Here we search 11 films with (11-20) faces for an ionisation energy of 5.22 eV. The tolerance is 0.03 eV. We calculate one candidate after the other with PBEsol in SIESTA.

Earlier calculations give the mean nearest-neighbour distance of each candidate. Here they are.

```
candidate       crystal structure                    film  mean nearest-neighbour distance (Å)
Ga2PN(11-20)                 P3m1                   5.3 Å                               2.0200
ZnSiAsP(11-20)                  –  8 Å, As at the surface                               2.3207
BN(11-20)                wurtzite                   3.8 Å                               1.4691
In2SbP(11-20)                 R3m                   8.9 Å                               2.6248
InN(11-20)               wurtzite                   5.4 Å                               2.1143
CsNaF2(11-20)                R-3m                   5.7 Å                               2.4294
SrCuSb(11-20)            P6_3/mmc                   4.5 Å                               2.7069
Zn2PI(11-20)                 P3m1                   6.0 Å                               2.3806
ZnCdO2(11-20)                 R3m                   5.0 Å                               1.9557
HgZnTe2(11-20)               P3m1                   9.0 Å                               2.6639
InAlSb2(11-20)                R3m                   6.7 Å                               2.7197
```

To choose, we use what earlier results show for films with (11-20) faces. Those with a larger mean nearest-neighbour distance mostly have a lower ionisation energy. First up is ZnSiAsP(11-20), with an ionisation energy of 4.95 eV. The result is too low. We move to a smaller mean nearest-neighbour distance and take InN(11-20) (2.1143 Å). It gives 5.21 eV. It meets the target within the tolerance. We have found our crystal.